Among 14 crystals of space group P2_1/m, one is sought with a volume per atom of 30.1 Å³, within 0.8 Å³. Since each volume per atom must be calculated with PET-OMAD-S in UPET, the candidates are taken one by one. The mean atomic mass is already known for each candidate and is listed below.

\begin{tabular}{lr}
\hline
candidate & mean atomic mass (u) \\
\hline
RbHO & 34.16 \\
Hf2TiN3 & 74.48 \\
In6Te7 & 121.70 \\
PdPtTe2 & 139.18 \\
SrSnO2 & 59.58 \\
Si2SnN4 & 32.99 \\
NaScTeS & 56.90 \\
SnPbTeSe & 133.12 \\
Zr2TaNbN4 & 64.04 \\
AgBi2S3Cl & 93.92 \\
MgSnO2 & 43.75 \\
Si2PbN4 & 45.63 \\
CdBiBrO2 & 86.66 \\
Si2GeN4 & 26.40 \\
\hline
\end{tabular}

Among crystals of space group P2_1/m, a higher mean atomic mass has mostly been found together with a larger volume per atom in earlier results. The search makes use of this. The first candidate is MgSnO2, and its volume per atom comes out as 16.1 Å³. This is too low, so a crystal with a higher mean atomic mass is chosen next: In6Te7, with a mean atomic mass of 121.70 u. It gives 30.0 Å³. This agrees with the target of 30.1 Å³ within the tolerance, which identifies the crystal sought after two runs.